Below, 10 crystals that contain nitrogen are examined one at a time until one has a band gap within 0.10 eV of 0.76 eV. Each band gap is calculated with SCAN in GPAW 26.7.0. Before these calculations, all structures had been relaxed with PBE.

Each candidate's mean atomic mass is known in advance and appears in the table below.

| candidate | mean atomic mass (u) |
|---|---|
| GaInAsN (P3m1) | 68.4 |
| GaN (wurtzite) | 41.9 |
| ZnSiN2 (R-3m) | 30.4 |
| AlGaIn2N4 (P-42m) | 47.8 |
| HfW2N3 (P-3m1) | 98.0 |
| ScAl2GaN4 (Cm) | 28.1 |
| Sc2AlN3 (P-3m1) | 26.5 |
| AlIn3N4 (C2/m) | 53.4 |
| Al2GaN3 (Cmcm) | 27.6 |
| WN (rock salt) | 98.9 |

We rely on a trend seen in earlier results for crystals that contain nitrogen. Those with a higher mean atomic mass mostly have a smaller band gap.

First we calculate HfW2N3, which gives 0.00 eV. Since the value falls short of the target, GaInAsN was taken next because of its lower mean atomic mass of 68.4 u. The result is 0.00 eV. Too low. Moving to a lower mean atomic mass, the search takes AlGaIn2N4, at 47.8 u, which returns 0.99 eV. The last two results, joined by a straight line, suggest a mean atomic mass of about 52.6 u. Among those left, AlIn3N4 (53.4 u) is closest. The result is 0.72 eV. That matches the target of 0.76 eV, so this crystal is the one sought.